Target: a minimum direct gap of 1.11 eV ± 0.01 eV for WMoO6 (Cmm2). The setting varied is pressure, and each run is a PBE calculation in VASP. The available settings are limited to 0, 3, 6 and 9 GPa.

A first calculation at 0 GPa returns 1.16 eV.

The first run used a setting at one end of the available range, and its value was too high. Only settings on one side therefore remain, and the next is 3 GPa, which gives 1.11 eV.

That lies close enough to 1.11 eV, and the search stops after two runs.